At what share of Cu replaced by Ag does the transverse speed of sound of CuI (zinc blende) come to 1.30 km/s, within 0.02 km/s? This is settled by calculations with PET-OMAD-S in UPET 0.3.1. Calculations are available only at 0, 25, 50, 75 and 100 %.

Starting at 100 %, the result is 0.90 km/s.

The first run, at the extreme end of the available settings, gives a value below the target, so only the settings on one side remain. The next is 75 %, which gives 1.11 km/s.

Drawn through the last two runs, a straight line meets the target at about 52 %. The next run is at 50 %, the nearest setting, and gives 1.25 km/s.

The direction was right but the step too small, so 0 % is tried next, giving 1.59 km/s.

The target lies between the results at 0 % and 50 %, so the next run is at 25 %, between them. It gives 1.37 km/s.

Neither 25 % nor 50 %, adjacent among the available settings, gives a result within the tolerance, although the target of 1.30 km/s lies between them. The better of the two is 50 %, with 1.25 km/s. A straight line through both results meets the target at roughly 40 %.

The runs described above are listed below in the order in which they were made.

| share replaced (%) | transverse speed of sound (km/s) |
|---|---|
| 100 | 0.90 |
| 75 | 1.11 |
| 50 | 1.25 |
| 0 | 1.59 |
| 25 | 1.37 |